**A search through sheets that contain lead for a given electron affinity**

This search aims to find which of 9 sheets that contain lead reaches an electron affinity of 4.569 eV, to within 0.080 eV. The calculations use rev-vdW-DF2 in VASP, one crystal after another. Earlier calculations already provide the band gap of each candidate, listed in the table below.

```
candidate                  form  band gap (eV)
SnPb2O3            single layer          2.230
GePbPBr                2 layers          0.602
NiPbI4             single layer          0.551
AgPb4ClO4          single layer          2.657
PbSb2Te4   parallel, Te over Sb          0.492
HgPbTe2            single layer          0.453
PbBr2      parallel, Br over Pb          2.620
PbC2O4                 2 layers          2.861
PbSe                   4 layers          0.888
```

Past results for sheets that contain lead suggest that a larger band gap mostly comes with a smaller electron affinity. The search leans on that tendency when picking candidates.

1. For PbBr2, the first crystal tried, the result is 4.460 eV.
2. The result falls short, which calls for a crystal with a smaller band gap. The choice falls on SnPb2O3, at 2.230 eV, and the calculation gives 2.436 eV.
3. The result for SnPb2O3 moved away from the target, against the rule of thumb, so the band gap is evidently not all that counts. The search goes on. Being too low, the result points towards a smaller band gap, so PbSb2Te4 is tried next. Its band gap is 0.492 eV, and it yields 4.514 eV.

That falls inside the tolerance, so this is the crystal the search set out to find.